At which share of Sc replaced by Al does the volume per atom of ScN (rock salt) reach 10.75 Å³, within 0.20 Å³? We answer this with r2SCAN calculations in VASP. The setting must come from the list 0, 25, 50, 75 and 100 %, as these are the only values at which a run is possible.

The search opens with a run at 0 %. It yields 11.46 Å³. An extreme setting starts the search, and its result exceeds the target. This leaves candidates on one side only. Among them, 50 % comes next and gives 10.05 Å³. A straight line through the two latest runs meets the target near 25 %. The closest setting on offer is 25 %. It returns 10.80 Å³. This lies within the tolerance, and the search ends after three runs.